The aim was to identify, among 12 crystals of space group P-3m1, a crystal whose shear modulus is 38.83 GPa to within 5.00 GPa, with each candidate calculated in turn by PET-OMat-S in UPET. Table entries below give the mean nearest-neighbour distance of each candidate as known from earlier calculations.

```
candidate     mean nearest-neighbour distance (Å)
BaSr2Fe3O9                                  2.127
Ga2InN3                                     2.188
AlIn2N3                                     2.223
Fe3Co4Ni2Ge3                                2.467
ZrCr2N3                                     2.126
Ti4Sn2CN                                    2.331
Al6Cu2Pt                                    2.515
Mn9Cu3CN2                                   2.067
Hf2TiCN2                                    2.233
Cs2BaHfS4                                   2.986
HfCrN2                                      2.174
ScMn2Sb2                                    2.742
```

Among crystals of space group P-3m1, a larger mean nearest-neighbour distance has mostly gone with a lower shear modulus in earlier results, and the choice of candidates is guided by this.

A first calculation for BaSr2Fe3O9 gives 81.67 GPa. With the result above the target, we turned to Ti4Sn2CN, whose mean nearest-neighbour distance of 2.331 Å is larger, and found 78.26 GPa. The value lies above the target, and the next candidate, Al6Cu2Pt, has a larger mean nearest-neighbour distance of 2.515 Å. It yields 39.86 GPa. The search therefore ends with this crystal, which is the one that was sought.